The question here is at which biaxial strain in the (100) plane the density of ScPb2SbO6 (Imm2) comes to 8.067 g/cm³, to within 0.010 g/cm³. Calculations with PBE in GPAW 26.7.0 are used to find it. We are restricted here to a fixed set of settings, namely -2.4, -1.6, -0.8 and 0 %.

A first run at −2.4 % gives a value of 8.344 g/cm³. We know that stretching a crystal usually lowers its density. With the current value too high, this points to −0.8 % as the next setting, and the run there gives 8.163 g/cm³. Fitting a straight line to the last two points, we expect the target at roughly +0.05 %. The closest available choice, 0 %, yields 8.072 g/cm³. With 8.072 g/cm³ at 0 %, the target of 8.067 g/cm³ is met. This took three runs in all.